Solution: the biaxial strain in the (001) plane needed for a given volume per atom of NbVN2 (Pmm2)

At which biaxial strain in the (001) plane does the volume per atom of NbVN2 (Pmm2) reach 9.708 Å³, within 0.020 Å³? Calculations with PBE in the unnamed code answer this. We are restricted to runs at -0.8, 0, +0.8 and +1.6 %.

Starting at 0 %, we obtain 9.830 Å³. The value so far is too high. Since stretching a crystal usually gives it more volume, the next setting to try is −0.8 %, which gives 9.715 Å³. Since this value lies within the tolerance, no further run is needed.